# Locating the thickness of a hydrogen-capped film with (11-20) faces at which Si3Sn (P3m1) attains a given ionisation energy

The aim of this series is to determine at which thickness of a hydrogen-capped film with (11-20) faces the ionisation energy of Si3Sn (P3m1) reaches 4.8 eV, within 0.1 eV. Calculations with LAK in VASP are used to answer this. Before the present calculations, r2SCAN had been used to relax the crystal structures. Runs are possible at 4, 6, 8 and 10 Å and at no other settings.

The initial run was made at 6 Å and produced 5.3 eV. To determine the direction of change, given that the value is too high, a second run was made at 4 Å. It produced 5.7 eV. The last step went in the wrong direction, so the next run was made on the other side, at 8 Å. It gave 5.0 eV. The last step went in the right direction but not far enough, so the next run was made further on, at 10 Å. It gave 4.8 eV. The result is within the tolerance, so no further runs are required.